# Searching crystals of space group P-3m1 that contain oxygen for a wanted maximum zone-centre phonon frequency without LO shift

Here we ask which of 11 crystals of space group P-3m1 that contain oxygen comes within 10.0 cm⁻¹ of a maximum zone-centre phonon frequency without LO shift of 639.0 cm⁻¹. Calculations with PET-OMat-S in UPET are run for one candidate after another.

From earlier calculations, we already know the mean nearest-neighbour distance of each candidate. The table below lists these values.

```
candidate	mean nearest-neighbour distance (Å)
ScAl2FeO6	1.922
Zr4In2BO	2.533
LuGa2InO6	2.014
MoSe2O9	1.814
La2SO2	2.548
Na2PdGeO4	2.122
Na2NiGeO4	2.064
ScAl2BiO6	1.954
Na2PtGeO4	2.139
Gd2O3	2.325
Ba2MnCrO6	2.126
```

Earlier results show that, for crystals of space group P-3m1 that contain oxygen, the maximum zone-centre phonon frequency without LO shift is mostly lower where the mean nearest-neighbour distance is larger. This is the rule we use to pick candidates.

Our first calculation is for ScAl2BiO6, with a result of 807.7 cm⁻¹. That is too high, so next we take a crystal with a larger mean nearest-neighbour distance: Ba2MnCrO6, whose mean nearest-neighbour distance is 2.126 Å. It gives 639.7 cm⁻¹. This is the crystal that meets the target, found after two runs.